Biaxial strain in the (001) plane required for a target volume per atom in GaP (zinc blende)

The question was at which biaxial strain in the (001) plane the volume per atom of GaP (zinc blende) reached 20.8 Å³, within 0.1 Å³. It was answered with PBEsol calculations in GPAW 26.7.0. Runs were available for 0, +1.2, +2.4 and +3.6 %, and only for these.

The run at 0 % came first and yielded 20.6 Å³.

The result up to this point was too low, and stretching a crystal usually gives it more volume. The search accordingly moved to +2.4 %, where the value was 21.1 Å³.

Taking a straight line through the previous two runs, the target lay at about +1.0 %. +1.2 % was the nearest setting available and gave 20.9 Å³.

This was within the tolerance, and the search ended after three runs.